Using PET-OMat-S in UPET 0.3.1, I search for the pressure at which the lattice parameter a of BaAl4 (I4/mmm) equals 4.46 Å, within 0.01 Å. I can only run the calculation at the following settings: 0, 1, 2 and 4 GPa.

The first run, at 0 GPa, gives 4.56 Å. My result is too high at this point. Since pressure usually shortens the lattice parameters, the next setting should be 1 GPa. It gives 4.53 Å.

If I draw a straight line through the last two results, it meets the target near 3.3 GPa. I run the closest available setting, 4 GPa, and obtain 4.44 Å. Somewhere between 1 GPa and 4 GPa the target must be reached, so I run 2 GPa next. The result is 4.50 Å. No setting meets the tolerance. The target of 4.46 Å lies between the results for 2 GPa and 4 GPa, which are neighbours, but neither is close enough. The closest is 4 GPa, with 4.44 Å. A straight line between the two results reaches the target at about 3.3 GPa.